My goal was to find, among 10 crystals of the CsCl type, one whose mean nearest-neighbour distance comes to 2.541 Å within 0.030 Å. I ran r2SCAN calculations in the unnamed code for one candidate at a time.

The table below gives the mean atomic mass of each candidate, known before the search.

| candidate | mean atomic mass (u) |
|---|---|
| LuAu | 186.0 |
| SnSe | 98.8 |
| TlAs | 139.7 |
| InSn | 116.8 |
| TaPd | 143.7 |
| ZnCu | 64.5 |
| CaAg | 74.0 |
| CoSi | 43.5 |
| MnAg | 81.4 |
| VMo | 73.4 |

For crystals of the CsCl type, previous results suggest that a higher mean atomic mass tends to mean a larger mean nearest-neighbour distance, and I picked candidates accordingly.

The first candidate was TaPd. Its mean nearest-neighbour distance is 2.780 Å. That was too high. I tried InSn next, with a mean atomic mass of 116.8 u, which is lower, and found 3.272 Å. With InSn I ended up further from the target, which the rule of thumb didn't predict. Other factors besides mean atomic mass must matter. I kept going. Because the last result is too high, the search moves to a crystal with a lower mean atomic mass, namely CoSi (43.5 u). The result is 2.393 Å. From a linear estimate based on the last two results, the target should be near a mean atomic mass of 55.8 u. The closest remaining candidate is ZnCu, at 64.5 u, which gave 2.528 Å. That makes this the crystal I was after, matching 2.541 Å closely enough.